# The bulk modulus across crystals of three elements and the search for a match

The question here is which of 9 crystals of three elements has a bulk modulus of 125 GPa to within 5 GPa. We calculate the bulk modulus candidate by candidate with PET-OMAD-S, using UPET 0.3.1.

Earlier calculations give the volume per atom for every candidate, as summarised in the following table.

```
candidate  structure  volume per atom (Å³)
Zn4Se3S        P-4m2                 21.54
CaSnBi2       P4/mmm                 28.48
AlGa4P5          R3m                 20.18
Si2PbN4       P2_1/m                 12.97
Nb4C3N         Pm-3m                 10.89
Li8Se3S        Pm-3m                 16.87
Al2CuPt        P-6m2                 14.16
HfNb3Si4          Pm                 15.51
SrPd2P2       I4/mmm                 17.15
```

We are guided by earlier results for crystals of three elements, in which a larger volume per atom mostly came with a lower bulk modulus.

Calculating Li8Se3S first, we find a bulk modulus of 34 GPa. To bring the result up, we pick a crystal with a smaller volume per atom, namely Si2PbN4 (12.97 Å³), and obtain 170 GPa. A linear estimate from the two latest results points to a volume per atom around 14.26 Å³, and Al2CuPt (14.16 Å³) is the nearest candidate still left. It gives 125 GPa. That result lies within the tolerance, which makes this crystal the one sought. The search took three runs in total.